For Pt2Si (I4/mmm), which thickness of a film with (100) faces brings the mean nearest-neighbour distance to 2.437 Å, within 0.001 Å? Each trial is a PBEsol calculation in VASP. The available settings are 3.9, 5.9, 7.9 and 9.8 Å. There are no runs at any other setting.

The first calculation, at 5.9 Å, yields 2.417 Å. 7.9 Å next, since the result is too low and a single run shows no direction. It gives 2.432 Å. The last step helped but fell short, so 9.8 Å next. It gives 2.437 Å. This lies within the tolerance of the target, and the search is done.